The question is which of 11 crystals of space group Cm has a maximum zone-centre phonon frequency without LO shift of 794.6 cm⁻¹, within 30.0 cm⁻¹. The maximum zone-centre phonon frequency without LO shift is calculated for one candidate at a time with SevenNet-0+D3(BJ) in SevenNet. Here is the mean atomic mass of every candidate, which is already available.

```json
[
  {"candidate": "BiSbTe3", "mean atomic mass (u)": 142.71},
  {"candidate": "Al2InAs2P", "mean atomic mass (u)": 58.27},
  {"candidate": "Si3Ge3As2P4", "mean atomic mass (u)": 47.99},
  {"candidate": "ZnSn7O8", "mean atomic mass (u)": 64.02},
  {"candidate": "YSc4AlN6", "mean atomic mass (u)": 31.65},
  {"candidate": "Hf3Se2S4", "mean atomic mass (u)": 91.29},
  {"candidate": "TaNbAl2O8", "mean atomic mass (u)": 37.98},
  {"candidate": "ZnBe5O6", "mean atomic mass (u)": 17.20},
  {"candidate": "Cd5PbSe3S3", "mean atomic mass (u)": 91.86},
  {"candidate": "Lu2AlGaO6", "mean atomic mass (u)": 54.26},
  {"candidate": "Bi2Sb4Te7Se2", "mean atomic mass (u)": 130.41}
]
```

For crystals of space group Cm, earlier results show that those with a higher mean atomic mass mostly have a lower maximum zone-centre phonon frequency without LO shift. That helps decide which candidate to try next.

For the first calculation I took Si3Ge3As2P4. The result is 454.1 cm⁻¹. Since the result is too low, I moved to a crystal with a lower mean atomic mass, namely ZnBe5O6 (17.20 u), which gives 937.6 cm⁻¹. The linear estimate from the last two results is a mean atomic mass of roughly 26.31 u. YSc4AlN6, with 31.65 u, is the closest of those left, and its result is 722.9 cm⁻¹. After three runs, the search ends without a match. Going by the results so far and the rule that guided the search, the crystal we want should have a mean atomic mass between 17.20 u and 31.65 u, but none of the candidates left untried falls in that range. The closest result was that of YSc4AlN6, at 722.9 cm⁻¹.